A chosen entropy at 298 K sought among crystals of four elements

Among 13 crystals of four elements, one with an entropy at 298 K of 35.69 J/(K·mol of atoms) within 0.80 J/(K·mol of atoms) is sought. PET-OMAD-S calculations in UPET 0.3.1, one candidate at a time.

The volume per atom of the candidates, from earlier calculations:

```
candidate	volume per atom (Å³)
TiTaNbC3 (I4mm)	10.65
B3SbAsP (Cm)	14.10
ZnCd2HgTe4 (P-4m2)	32.71
Y2AsPO8 (I-4m2)	12.57
Sr4H4Br3Cl (I4mm)	20.35
Al3NiPtRh (P4mm)	13.06
AlB2AsP2 (I-4m2)	14.95
Li4Zn3CdAs4 (P-43m)	17.74
LuNi2B2C (I4/mmm)	10.27
Li2AlGaTe4 (I-4)	29.37
Na3Sc2InS6 (C2/m)	20.08
YSc3Pt4Sb4 (P-43m)	21.54
Li4Zn4As3P (P-43m)	16.49
```

For crystals of four elements, earlier results link a larger volume per atom mostly to a higher entropy at 298 K. The choice of candidates follows this. First candidate: Sr4H4Br3Cl, 29.40 J/(K·mol of atoms). Since the result falls short, the next pick has a larger volume per atom: YSc3Pt4Sb4 at 21.54 Å³, yielding 36.11 J/(K·mol of atoms). Match found after two runs: this crystal meets 35.69 J/(K·mol of atoms) within tolerance.